### Finding the biaxial strain in the (0001) plane that gives SrGaSiH (P3m1) a desired density

At which biaxial strain in the (0001) plane does the density of SrGaSiH (P3m1) come to 4.012 g/cm³, within 0.009 g/cm³? We settle this by calculations with PET-OMat-S in UPET. Calculations are available only at the following settings: 0, +1.2, +2.4 and +3.6 %.

A first calculation at +2.4 % yields 3.957 g/cm³. The value so far is too low. Since stretching a crystal usually lowers its density, the next setting to try is 0 %, which gives 4.082 g/cm³. A linear estimate from the last two points puts the target near +1.3 %, so we run at +1.2 %, the closest setting, and obtain 4.018 g/cm³. At +1.2 % we obtain 4.018 g/cm³, which meets the target. The search needed three runs.

For reference, all of the runs discussed so far are collected in the following table in the order in which they were made.

| strain (%) | density (g/cm³) |
|---|---|
| 2.4 | 3.957 |
| 0 | 4.082 |
| 1.2 | 4.018 |